We want the strain along [001] under uniaxial stress at which LuYSi2O7 (C2) has a uniaxial stress of −1.43 GPa, within 0.20 GPa. To find it, runs are made with r2SCAN in VASP. Only the settings -1.6, -0.8, +0.8 and +1.6 % are available for calculation.

The first run, at +0.8 %, gives 1.05 GPa.

So far the result is too high. Given that more stretching needs more tensile stress, the setting on the side indicated is −0.8 %, and it yields −1.02 GPa.

Moving in the same direction, since the last step did not go far enough, we try −1.6 % and obtain −2.05 GPa.

No available setting meets the tolerance. The neighbouring settings −1.6 % and −0.8 % give results on either side of −1.43 GPa, and the closest is −0.8 %, at −1.02 GPa. Interpolating linearly between them, the target would be reached at roughly −1.12 %.

Below, the runs just described are listed in the order in which they took place.

```
strain (%)  uniaxial stress (GPa)
0.8                          1.05
−0.8                        −1.02
−1.6                        −2.05
```